This brief records a search for the share of Sn replaced by In that brings the density of states near the Fermi level of SnO (P4/nmm) to 0.15 states/eV per atom, to within 0.01 states/eV per atom, using LAK as implemented in VASP. The structures used here are those obtained from an earlier relaxation with r2SCAN+D3(BJ). The admissible settings are limited to 0, 6.25, 12.5 and 25 %.

Starting at 6.25 %, the value obtained is 0.08 states/eV per atom.

This is too low. As a single run does not show which direction to take, a second run is made at 25 %. It gives 0.15 states/eV per atom.

This meets the target within the tolerance. The search concludes after two runs.